Search over pressure for a chosen density of TiSnPb2S6 (Amm2)

Calculations with AM05 in VASP were used to find at which pressure the density of TiSnPb2S6 (Amm2) came to 4.8 g/cm³, within 0.1 g/cm³. At no setting other than 0, 1, 2 and 4 GPa was a run possible.

The first run, at 0 GPa, gave 4.5 g/cm³.

The result up to this point was too low. Because pressure raises the density, the setting was changed to 2 GPa. This gave 5.6 g/cm³.

A straight line through the last two runs reached the target at about 0.5 GPa. The nearest available setting, 1 GPa, gave 4.8 g/cm³.

The result lay within the tolerance around the target of 4.8 g/cm³, so no further run was made.

All runs were recorded in the table below, in the order in which they were carried out.

| pressure (GPa) | density (g/cm³) |
|---|---|
| 0 | 4.5 |
| 2 | 5.6 |
| 1 | 4.8 |